Screening of crystals that contain rhodium for a target density

Among 9 crystals that contain rhodium, the one with a density of 6.06 g/cm³, within 0.20 g/cm³, is sought. The density is calculated for one candidate at a time with PET-MAD-S 1.6 in UPET 0.3.1.

For all candidates, the mean atomic mass is available beforehand. The values are listed below.

```
candidate,structure,mean atomic mass (u)
Cu3Rh,Cu3Au type,73.4
CdRh2Ge3,Fmm2,89.4
Pd2Rh,C2/m,105.2
TiAlRhRu,P4mm,69.7
Al4CuRh,I422,45.7
Al2RhIr,P4/mmm,87.3
LaRhSi3,I4mm,65.2
RhW,P4/mmm,143.4
RhIrMo6,P-4m2,108.9
```

Candidates were chosen with reference to earlier results for crystals that contain rhodium, which show that a higher mean atomic mass mostly goes with a higher density.

The calculation for Al4CuRh, chosen as the first candidate, gives 5.04 g/cm³. A crystal with a higher mean atomic mass is required because the result lies below the target. LaRhSi3, with a mean atomic mass of 65.2 u, is calculated next and gives 6.07 g/cm³. This is within the tolerance of the target, 6.06 g/cm³, and this crystal is therefore identified as the one sought. The search ended after two runs.